Which of 15 crystals of four elements has a volume per atom of 20.4 Å³, within 0.7 Å³? The volume per atom is calculated with MACE-MPA-0 in MACE 0.3.16, one candidate at a time.

Each candidate is listed below with its known mean atomic mass.

```
candidate     structure  mean atomic mass (u)
Gd4BiSbO4        P4/mmm                 102.4
NaSr2BrO6         Fm-3m                  37.4
Mg4TeSe2S            Pm                  51.9
YNbBe2Si2         P-3m1                  42.7
Ti3Al4Co3Cu2       C222                  46.3
SrVNiAs2          I-4m2                  69.4
Mg3HgTe2S2         P3m1                  74.1
SrCa2Ni3O6         Cmmm                  36.7
Ti2Nb2CoRu3        Fmmm                  80.5
TiTaAl9Mo          Fmm2                  47.3
Co6PdPtSi8           R3                  55.0
LaYB4C4            P4/m                  31.9
YSc2In2N5          C2/c                  47.8
AlFeCoNi           P4mm                  50.1
GaTlAsP            Ima2                  95.0
```

Earlier results for crystals of four elements show that those with a higher mean atomic mass mostly have a larger volume per atom. This guides the choice of candidate.

GaTlAsP is calculated first. It gives 25.6 Å³. Since the result is too high, Mg3HgTe2S2 comes next. Its mean atomic mass of 74.1 u is lower. The calculation gives 29.4 Å³. For Mg3HgTe2S2, the value moved away from the target, contrary to the rule of thumb. The mean atomic mass alone does not decide the result. We continue. Since the result is too high, YNbBe2Si2 comes next. Its mean atomic mass of 42.7 u is lower. The calculation gives 14.9 Å³. From the last two results, a linear estimate gives a mean atomic mass of about 54.6 u. Among the remaining crystals, Co6PdPtSi8 is nearest, at 55.0 u. The calculation gives 11.6 Å³. This result goes the wrong way. By the rule of thumb, Co6PdPtSi8 should have come closer. Clearly the mean atomic mass is not the only factor. The search continues. Since the result is too low, SrVNiAs2 comes next. Its mean atomic mass of 69.4 u is higher. The calculation gives 20.0 Å³. This is the crystal that was sought.